The task is to find the biaxial strain in the (0001) plane at which the minimum direct gap of Zn3CdS4 (P3m1) reaches 1.395 eV, within 0.005 eV. We answer it with PBEsol calculations in VASP 6.6.1. Here the available settings are -1.5, 0, +1.5 and +3 %, and results exist for no others.

The search opens with a run at +1.5 %, which gives 1.430 eV. Since the result is too high and a single point gives no direction, a second run at −1.5 % is needed. It yields 1.335 eV. The linear estimate from the last two runs is about +0.4 %, so the next run is at the nearest available setting, 0 %. It gives 1.398 eV. Since this lies within the tolerance of the target value, we stop here, having made three runs in total.